Target: a minimum direct gap of 4.687 eV ± 0.100 eV, among 11 crystals that contain boron. Each minimum direct gap is calculated individually with rVV10 in Quantum ESPRESSO 7.5.

The table lists the volume per atom of each candidate, taken from earlier calculations.

| candidate | structure | volume per atom (Å³) |
|---|---|---|
| AlB2N3 | Fmm2 | 10.47 |
| GaB2PN2 | Cm | 13.79 |
| BN | R3m | 9.05 |
| BP | P-6m2 | 16.66 |
| BP | zinc blende | 11.95 |
| BN | Fmm2 | 9.14 |
| BP | R-3m | 12.01 |
| Al2B2AsN3 | Pmm2 | 14.34 |
| BN | rock salt | 5.54 |
| BN | P6_3/mmc | 9.14 |
| InB2PN2 | Cm | 14.79 |

Among crystals that contain boron, a larger volume per atom has mostly gone with a smaller minimum direct gap in earlier results. The search uses this to pick candidates.

The search begins with BN (rock salt), whose minimum direct gap is 5.753 eV.

The result is above the target. We move to a larger volume per atom and try BN (R3m) (9.05 Å³), which gives 4.702 eV.

It is the crystal that was looked for, found after two runs.